The question addressed here is which of 12 zinc-doped crystals reaches a substitution energy of 3.89 eV, allowing a deviation of 0.20 eV. Candidates were calculated singly with PBE in VASP 6.6.1. The following table lists the distance to the site's neighbours of each candidate, taken from earlier calculations.

| candidate | crystal structure | defect | mean distance to neighbours (Å) |
|---|---|---|---|
| Al2PN | P3m1 | Zn-doped, cell of 36 atoms | 2.271 |
| AlAuO2 | P6_3/mmc | Zn-doped, cell of 32 atoms | 2.070 |
| InPbTe2 | R-3m | Zn-doped, cell of 28 atoms | 2.975 |
| Al5InN6 | P31m | Zn-doped, cell of 36 atoms | 2.063 |
| AlInCu2O4 | C2/m | Zn-doped, cell of 32 atoms | 2.181 |
| Al3GaAs3P | R3m | Zn-doped, cell of 32 atoms | 2.433 |
| GaIn3N4 | P-43m | Zn-doped, cell of 32 atoms | 2.078 |
| Cu2AuAsS4 | P-42m | Zn-doped, cell of 32 atoms | 2.342 |
| AlGaAg2O4 | P-3m1 | Zn-doped, cell of 32 atoms | 2.083 |
| GaAlP2 | R3m | Zn-doped, cell of 28 atoms | 2.377 |
| In2PN | P3m1 | Zn-doped, cell of 36 atoms | 2.294 |
| Sc2Al2InN5 | R-3m | Zn-doped, cell of 40 atoms | 2.204 |

In earlier results for zinc-doped crystals, crystals with a larger distance to the site's neighbours have mostly shown a lower substitution energy. This observation is used to choose among the candidates. The first candidate is Zn-doped In2PN, whose substitution energy comes out as 0.61 eV. The value lies below the target. Zn-doped Al5InN6, whose distance to the site's neighbours is smaller at 2.063 Å, is therefore calculated next and gives 4.37 eV. Linear estimate from the last two points: target at a distance to the site's neighbours of about 2.092 Å. Closest remaining candidate: Zn-doped AlGaAg2O4, at 2.083 Å. Result: 5.18 eV. Contrary to the rule of thumb, the result for Zn-doped AlGaAg2O4 moved away from the target, so the distance to the site's neighbours is evidently not the only factor. The search continues. As the result exceeds the target, the search moves to a larger distance to the site's neighbours. The next candidate, Zn-doped Sc2Al2InN5 (2.204 Å), yields 3.73 eV. The result falls within the tolerance, so this crystal is the one that was looked for, and the search ends after four runs.